### Locating a crystal with a given maximum gap near the Fermi level among point defects in crystals that contain zinc

Among 11 point defects in crystals that contain zinc, which one has a maximum gap near the Fermi level of 1.28 eV, to within 0.10 eV? Each candidate is calculated in turn with HSE06, using VASP.

From previous calculations we already know the distance to the site's neighbours of each candidate. These values are collected in the following table.

| candidate | crystal structure | defect | mean distance to neighbours (Å) |
|---|---|---|---|
| ZnO | zinc blende | 12.5% Pb | 2.251 |
| Zn2PN3 | Cmc2_1 | 25% Sb | 1.958 |
| ZnHgSeS | Cm | 12.5% Au, −3% biaxial strain in the (10-10) plane | 2.538 |
| ZnCdSn2As4 | I-4 | Al-doped, cell of 40 atoms | 2.492 |
| ZnSnSb2 | I-42d | Ge-doped, cell of 40 atoms | 2.675 |
| ZnSnP2 | I-42d | 25% Te | 2.847 |
| Zn2Si2As3P | C2 | Te-doped, cell of 32 atoms | 2.632 |
| ZnSiP2 | I-42d | 25% Sn | 2.471 |
| MgZnO2 | I-42d | 25% Li, +0.75% biaxial strain in the (001) plane | 2.007 |
| ZnSe | zinc blende | Hg-doped, cell of 54 atoms | 2.627 |
| ZnS | wurtzite | 25% Te | 2.579 |

Previous work on point defects in crystals that contain zinc shows that a larger distance to the site's neighbours mostly comes with a smaller maximum gap near the Fermi level, which gives us a sensible order in which to try the candidates.

We start with ZnSiP2 with 25% Sn. Its maximum gap near the Fermi level is calculated to be 2.03 eV. The result is above the target, so we move to a crystal with a larger distance to the site's neighbours. We choose Ge-doped ZnSnSb2 (2.675 Å), which gives 0.57 eV. A linear estimate from the last two results suggests a distance to the site's neighbours of about 2.576 Å. Among those left, ZnS with 25% Te is nearest, with 2.579 Å. Its result is 1.26 eV. That matches the target of 1.28 eV within the tolerance, and the search is complete after three runs.